Which of 13 crystals that contain indium has a Young's modulus of 47.6 GPa, within 9.0 GPa? Candidates are calculated one after another with PET-OMAD-S in UPET 0.3.1.

The formation energy of each candidate is known from earlier calculations and is listed below.

| candidate | structure | formation energy (eV/atom) |
|---|---|---|
| Ca4InAuN2 | Amm2 | -0.793 |
| Ga3InP4 | P-43m | -0.334 |
| In4AsP3 | I-42m | -0.200 |
| InAg4Au2Sn | P3m1 | 0.040 |
| ScInN2 | R3m | -0.867 |
| Zn2InAgSe4 | I-42m | -0.508 |
| Al2GaInSb4 | Pm | -0.098 |
| YScInN3 | Cmmm | -1.203 |
| Al2In3P5 | I-4m2 | -0.335 |
| Al2InAsN2 | I-4m2 | -0.428 |
| AlIn4BP6 | P3m1 | -0.069 |
| ScInN2 | I4_1/amd | -0.913 |
| Sc7InN8 | C2/m | -1.800 |

Earlier results for crystals that contain indium show that those with a higher formation energy mostly have a lower Young's modulus. This is used to guide the choice of candidates.

The search starts with ScInN2 (I4_1/amd), for which 271.2 GPa is obtained.

Since the value is too high, InAg4Au2Sn is calculated next for its higher formation energy of 0.040 eV/atom. The result is 43.0 GPa.

The crystal sought is thus identified after two runs.